Search over the share of Si replaced by Ge for a target refractive index of Si3N4 (I-43d)

We searched for the share of Si replaced by Ge that brought the refractive index of Si3N4 (I-43d) to 2.208, within 0.010, using PBE calculations performed with Quantum ESPRESSO 7.5. The grid of settings comprised 0, 16.7, 66.7, 83.3 and 100 % only.

Starting at 0 %, we obtained 2.167. A value that was too low came from the first run, which used an extreme setting. The remaining settings all lay on one side, so 66.7 % was taken next, with a result of 2.326. From the last two points, a linear estimate put the target at roughly 17 %. The closest setting, 16.7 %, was used next and gave 2.205. The result met the target of 2.208 within the tolerance, so no further runs were made.